This search asks which biaxial strain in the (001) plane gives Mg2TeSe (I-42d) a minimum direct gap of 5.103 eV, with a tolerance of 0.020 eV. The answer comes from a series of calculations with mTASK in VASP. It is important to know that the atomic positions and cell shapes came from an earlier relaxation with r2SCAN. Only -2.4, -1.2, 0, +1.2 and +2.4 % are available as settings for the runs, and any answer must be chosen from among them.

To get started, we calculate at 0 % and obtain 5.007 eV. So far the result is too low. With only one point we do not know which way the setting should move, so a second run at +2.4 % follows, giving 4.862 eV. A linear estimate from the last two runs points to roughly -1.6 %. The nearest setting we can use is -1.2 %, which gives 5.091 eV. The result lies within the tolerance, which means the search is finished. Reaching 5.103 eV took three runs.